**Search among films that contain titanium for a specified ionisation energy**

Among 9 films that contain titanium, the one with an ionisation energy of 8.36 eV, within 0.20 eV, was sought. The ionisation energy was calculated for one candidate at a time with HSE06 in VASP 6.6.1. Before the present calculations, all structures had been relaxed using PBEsol.

The following table gives the band gap of the candidates, taken from earlier calculations.

\begin{tabular}{lrrr}
\hline
candidate & crystal structure & film & band gap (eV) \\
\hline
Ti2SeO3(001) & – & 9 Å, Se at the surface & 2.73 \\
BaTiSe3(11-20) & P3m1 & 9.0 Å & 1.51 \\
TiRhAs(110) & – & 8 Å, As at the surface & 0.61 \\
BaSrTiO4(100) & I4mm & 9.8 Å & 3.17 \\
TiPtSn2Te8(110) & – & 11 Å, Ti at the surface & 0.86 \\
TiGe2O6(001) & C2 & 5.8 Å & 4.20 \\
TiGeO4(001) & P2\_1/c & 9.8 Å & 3.74 \\
Ti3Sn3Se2S10(110) & – & 8 Å, Se at the surface & 1.32 \\
TiO2(110) & C2/m & 10.7 Å & 4.34 \\
\hline
\end{tabular}

For films that contain titanium, earlier results indicate that the ionisation energy is mostly higher where the band gap is larger. This was taken into account when the candidates were chosen. For BaTiSe3(11-20), the first candidate, the calculation gave 4.37 eV. As the value fell short of the target, TiO2(110), whose band gap is larger at 4.34 eV, was calculated next and gave 8.32 eV. The search was accordingly concluded, this crystal being the one that was looked for.